**Which of the crystals of space group I4/mmm that contain molybdenum has the wanted Debye temperature**

The aim is to find, among 8 crystals of space group I4/mmm that contain molybdenum, one with a Debye temperature of 395.27 K, within a tolerance of 10.00 K. The calculations use PET-MAD-S 1.6 in UPET and are done one candidate at a time. For all candidates the mean atomic mass is already known. It is listed here.

| candidate | mean atomic mass (u) |
|---|---|
| NbMo2 | 95 |
| TiMo2 | 80 |
| Ti3MoC4 | 36 |
| Ta2Mo5 | 120 |
| Pd3Mo | 104 |
| Nb2Mo3 | 95 |
| Al4CuMo | 45 |
| Ti2MoCN2 | 39 |

The choice is guided by what earlier results show for crystals of space group I4/mmm that contain molybdenum: where the mean atomic mass is higher, the Debye temperature is mostly lower. We start with Al4CuMo. Its Debye temperature is 452.73 K. The value is too high, which points to a higher mean atomic mass. The next choice, TiMo2 at 80 u, yields 392.62 K. So this is the crystal that was looked for, and no further candidates need to be checked.